The goal is the biaxial strain in the (001) plane at which TiNiSiGe (Pm) has a density of 5.87 g/cm³, to within 0.01 g/cm³. Runs use PBE in CP2K. The calculations can be run at -0.8, 0, +0.8 and +1.6 % and at no other settings.

We start at 0 % and obtain 5.92 g/cm³.

Stretching a crystal usually lowers its density. With the value so far too high, the search continues at +0.8 %, which yields 5.87 g/cm³.

This is within the tolerance, so the search ends.